I went looking among 15 crystals that contain beryllium for one with a transverse speed of sound of 3.6 km/s (tolerance 0.1 km/s), running VASP 6.6.1 with PBEsol on one candidate after another. I already had the volume per atom of every candidate from previous calculations, listed below.

```
candidate       structure  volume per atom (Å³)
BeHgS2               P3m1                  19.2
BeNi            CsCl type                   8.6
BeCd2Se3            I-4m2                  24.0
BeF2               P3_121                  11.3
BeCd2Te2S           I-4m2                  26.7
Mg3BeSe4            P-43m                  23.6
Be2TeSe             I-42d                  19.4
BeSeO4                I-4                  13.1
BeRh            CsCl type                  10.4
BeO           zinc blende                   6.9
BeCd3Te4            P-43m                  30.8
BePd2              I4/mmm                  12.1
MnBeSe2             P-4m2                  20.5
BeCdSeS               R3m                  20.7
Be2SiSnSb3As           P1                  24.5
```

Among crystals that contain beryllium, a larger volume per atom has mostly gone with a lower transverse speed of sound in earlier results. I let that steer which candidate to try.

For Be2TeSe, my first calculation, I got 3.1 km/s. As the last result was too low, the search moved to a smaller volume per atom and took BeHgS2 (19.2 Å³), giving 2.2 km/s. BeHgS2 went the wrong way, contrary to what I expected from its volume per atom. So volume per atom is only part of the picture, and I continued. As the last result was too low, the search moved to a smaller volume per atom and took BeF2 (11.3 Å³), giving 3.0 km/s. Too low. Next I took BeNi, whose volume per atom is smaller (8.6 Å³), and got 3.9 km/s. A linear estimate from the two latest results gives a volume per atom near 9.5 Å³. I picked BeRh, whose volume per atom of 10.4 Å³ is closest, and found 3.6 km/s. So this one fits, and I did not need to look further.